This search goes through 11 crystals that contain tungsten, calculating the Fermi velocity of each in turn with LDA in SIESTA, until one reaches 6.080 ×10⁵ m/s within 0.100 ×10⁵ m/s. All crystal structures had been relaxed with r2SCAN before these calculations. Each candidate's mean atomic mass is known in advance and listed below.

```
candidate       mean atomic mass (u)
WMoN2 (Pmm2)                      77
CuRuWMo (Pmm2)                   111
TiWSiC (R3m)                      68
TiAlWMo (P4mm)                    89
WMoN2 (R-3m)                      77
NbWCN (P3m1)                      76
VW3 (Cmmm)                       151
TaWSiC (R3m)                     101
WMo (Cmmm)                       140
PtIrW2 (Pmm2)                    189
HfWC2 (R-3m)                      97
```

For crystals that contain tungsten, a higher mean atomic mass has mostly gone with a higher Fermi velocity in earlier results. The choice is guided by that.

1. The first candidate is WMo, and its Fermi velocity comes out as 7.719 ×10⁵ m/s.
2. Too high. Turning to a lower mean atomic mass, the next candidate is HfWC2 (97 u), which gives 6.125 ×10⁵ m/s.

This crystal is the one sought, matching 6.080 ×10⁵ m/s. The search ends after two runs.